Using VASP and PBE, we sought the shear strain between [010] and [001] at which the mean nearest-neighbour distance of TaNb2P3 (Fdd2) comes to 2.5215 Å, with a tolerance of 0.0010 Å. We can run at 0, +1.5, +3 and +4.5 % and at no other setting.

First result: 2.5143 Å, at +4.5 %.
Since the first run was already at an end of the range and came out too low, all remaining settings lie on one side. +3 % is next and gives 2.5218 Å.
After two runs, +3 % gives 2.5218 Å, which meets the target.
Interpolation between the runs gives about +3.06 % for exactly 2.5215 Å.